This memo describes a search for the share of Zr replaced by Hf at which ZrN (rock salt) has a transverse speed of sound of 4.3 km/s, with a tolerance of 0.1 km/s. The calculations use PET-OMAD-S in UPET. Calculations are available only at the following settings: 0, 25, 50, 75 and 100 %.

At 50 %, the initial run gives 3.7 km/s. Since the result falls short of the target and the direction is not yet known, a further run is made at 0 %, giving 4.3 km/s. This is within the tolerance of the target, and the search ends.